This search covers 11 crystals of space group Cm. The aim is a longitudinal speed of sound of 3.574 km/s, with a tolerance of 0.100 km/s, and the longitudinal speed of sound is computed with PET-OMat-S in UPET for one candidate at a time.

The table below lists the mean nearest-neighbour distance of each candidate, taken from earlier calculations.

| candidate | mean nearest-neighbour distance (Å) |
|---|---|
| ScGa2In3N6 | 2.0446 |
| Si4SnC | 2.1337 |
| SiGe5C4 | 2.0204 |
| W3Si4Ge2 | 2.6250 |
| Al4InAs2P3 | 2.4262 |
| BiSb3Te3Se3 | 2.9099 |
| Ta5Nb5Ge6 | 2.6410 |
| Sn4TeSe2S5 | 2.6564 |
| Mg3Zn3Se5S | 2.4790 |
| Ga3Sn | 2.5982 |
| CdCu2PbTeS3 | 2.4216 |

We let earlier results guide the search. For crystals of space group Cm, those with a larger mean nearest-neighbour distance have mostly shown a lower longitudinal speed of sound.

Our first calculation was for Al4InAs2P3. Its longitudinal speed of sound is 6.061 km/s. That is too high, so the next candidate should have a larger mean nearest-neighbour distance. We chose BiSb3Te3Se3, whose mean nearest-neighbour distance is 2.9099 Å, and it gives 2.438 km/s. Drawing a straight line through the last two results, we expect the target at a mean nearest-neighbour distance of roughly 2.7582 Å. Sn4TeSe2S5, with 2.6564 Å, is the nearest remaining candidate and gives 3.639 km/s. The target is reached by Sn4TeSe2S5, at 3.639 km/s. In total the search took three runs.